The question here is at which biaxial strain in the (100) plane the band gap of MgGeN2 (Pna2_1) comes within 0.030 eV of 3.409 eV. I answered it with r2SCAN calculations in VASP. Before the calculations, the crystal structures had been relaxed with LDA. Calculations are possible at 0, +1, +2 and +3 % only, and at no other setting.

A first calculation at 0 % gives 3.547 eV. At the extreme setting used first, the result was too high. I therefore turned to the remaining side and ran +2 %, which gives 3.318 eV. Drawing a straight line through the last two points puts the target at about +1.2 %. At +1 %, the closest available setting, the result is 3.484 eV. I stopped without a setting that matches. The target, 3.409 eV, falls between the results at +1 % and +2 %, which are adjacent, and neither is close enough. The nearest result belongs to +1 % and is 3.484 eV. Joining the two results by a straight line, I estimate that 3.409 eV would be reached at about +1.5 %.